The question addressed here is what number of layers gives SnS2 (CdI2 type) a minimum direct gap of 1.562 eV, allowing a deviation of 0.008 eV. It is answered by calculations with rVV10 in the unnamed plane-wave code. Only the following settings can be computed: 1, 2, 3 and 4 layers.

The first run, at 4 layers, gives 1.499 eV. With the first run at the outermost setting and its value too low, only settings on the opposite side are left to consider. The next run, at 3 layers, gives 1.534 eV. Moving in the same direction, the search continues at 2 layers, as the previous step fell short. The result is 1.558 eV. This result is close enough to the target, within the stated tolerance, and the search ends at this point.